**Screening films that contain tungsten for a chosen value of surface energy**

Using PBE in VASP 6.6.1, we calculate the surface energy of 11 films that contain tungsten one at a time until one reaches 1.9 J/m², within 0.1 J/m².

For reference, the table lists the mean nearest-neighbour distance of each candidate, taken from earlier calculations.

```
candidate        crystal structure    film  mean nearest-neighbour distance (Å)
VW3Si8(010)                   Immm   3.9 Å                                2.500
TaWO4(010)                    Cmmm   3.6 Å                                1.984
ZrWN2(11-20)                 P-6m2   7.3 Å                                2.094
Zr3Ru2WSi3(010)               Amm2   5.9 Å                                2.566
Ta2WSi6(001)                  C222   6.6 Å                                2.580
TaW(010)                      Cmmm  13.8 Å                                2.765
VW2Si4Ge2(010)                Fmmm  12.0 Å                                2.574
Li4WO4(101)                   I4/m   5.9 Å                                1.916
WSiC2(11-20)                   R3m   9.3 Å                                1.905
ZrWC(11-20)                   P3m1   6.3 Å                                2.105
NbW2(010)                     Fmmm  11.4 Å                                2.739
```

For films that contain tungsten, earlier results indicate that the mean nearest-neighbour distance and the surface energy mostly rise together, with a larger mean nearest-neighbour distance going with a higher surface energy. We let this guide the search. We start with Ta2WSi6(001) and obtain a surface energy of 2.2 J/m². Since the result is above the target, we turn to a crystal with a smaller mean nearest-neighbour distance, namely VW3Si8(010) (2.500 Å). It gives 2.3 J/m². The result for VW3Si8(010) does not follow the expected trend and lies further from the target. So the mean nearest-neighbour distance is not all that counts, and the search goes on. Since the result is above the target, we turn to a crystal with a smaller mean nearest-neighbour distance, namely ZrWC(11-20) (2.105 Å). It gives 2.6 J/m². This goes against the rule of thumb, since ZrWC(11-20) lands further from the target. Other things than the mean nearest-neighbour distance matter too, and the search carries on. Since the result is above the target, we turn to a crystal with a smaller mean nearest-neighbour distance, namely WSiC2(11-20) (1.905 Å). It gives 1.9 J/m². This is the crystal we were looking for, so the search ends here after four runs.